### Identification of a crystal with a specified transverse speed of sound among crystals of space group Cm

For 12 crystals of space group Cm, the task is to find one whose transverse speed of sound equals 2.325 km/s within 0.050 km/s, by calculating the transverse speed of sound of single candidates in MACE with MACE-MPA-0.

Known values of the mean atomic mass for all candidates are given in the following table.

```
candidate	mean atomic mass (u)
Si5SnC2	35
TaVCN	64
LaLu3Y2O9	66
Al8In2As5P5	49
Al4SbAsP2	46
CuSn5O6	63
In5As4P	90
GaIn5As5P	87
Al2Ga2InAsP4	51
Ta3Nb4VC6N2	67
In3AsP2	80
Hf2Ta3C5	96
```

Earlier results for crystals of space group Cm show that those with a higher mean atomic mass mostly have a lower transverse speed of sound. This is used to guide the choice of candidates.

The search begins with GaIn5As5P, giving 2.168 km/s. Being below the target, the result points to a lower mean atomic mass. For In3AsP2 (mean atomic mass 80 u), the calculation gave 2.335 km/s. This crystal reproduces 2.325 km/s within the tolerance and is therefore the one that was looked for.